I searched for the pressure at which the calculated minimum direct gap of H2SeC4N (P2_1/c) equals 2.70 eV within 0.01 eV. All runs used optB88-vdW in CP2K. Before these calculations, I relaxed the crystal structures with HSE06+D3. Only a fixed set of settings could be run, namely 0, 0.5, 1 and 1.5 GPa.

The starting point was 1 GPa, where the value came out as 2.74 eV. Too high a value and no indication of direction led to a second run, at 0.5 GPa, which yielded 2.78 eV. From a straight line through the previous two runs, I estimated about 1.50 GPa. The nearest setting available was 1.5 GPa, where the value came out as 2.71 eV. This falls within the tolerance, and the search was complete.